Here we search 12 films with (010) faces that contain phosphorus for one with an ionisation energy of 5.14 eV, with a tolerance of 0.03 eV. Each step is a PBE calculation in VASP for a single candidate. Earlier calculations give the mean nearest-neighbour distance for every candidate, as shown in the following table.

\begin{tabular}{lrrr}
\hline
candidate & crystal structure & film & mean nearest-neighbour distance (Å) \\
\hline
AlGa3AsP3(010) & Cm & 3.9 Å & 2.3249 \\
Ga3As2P(010) & Imm2 & 18.0 Å & 2.4165 \\
Al2GaAsP2(010) & Imm2 & 7.9 Å & 2.3727 \\
Ga6As5P(010) & Cm & 12.1 Å & 2.4355 \\
Al2Ga2AsP3(010) & Cm & 5.9 Å & 2.3645 \\
AlGaInP3(010) & Imm2 & 4.0 Å & 2.3455 \\
In3SbP2(010) & Imm2 & 13.1 Å & 2.6180 \\
Al6As5P(010) & Cm & 18.1 Å & 2.4334 \\
Ga3AsP2(010) & Imm2 & 11.8 Å & 2.3856 \\
Ga4As3P(010) & Cm & 6.0 Å & 2.4262 \\
AlGaTlP3(010) & Imm2 & 6.0 Å & 2.4222 \\
Al2AsP(010) & Cm & 6.0 Å & 2.3821 \\
\hline
\end{tabular}

For films with (010) faces that contain phosphorus, earlier results suggest that a larger mean nearest-neighbour distance usually goes with a lower ionisation energy. This helps us decide which candidate to try.

Our first calculation is for Ga3As2P(010), with a result of 4.96 eV. We are below the target, so we go to Al2Ga2AsP3(010), whose mean nearest-neighbour distance of 2.3645 Å is smaller. This gives 5.62 eV. From a linear estimate through the last two points, the target lay near a mean nearest-neighbour distance of 2.4023 Å. The nearest candidate left was Ga3AsP2(010), with 2.3856 Å. Its result was 5.11 eV. This crystal matches the target closely enough, and the search is complete.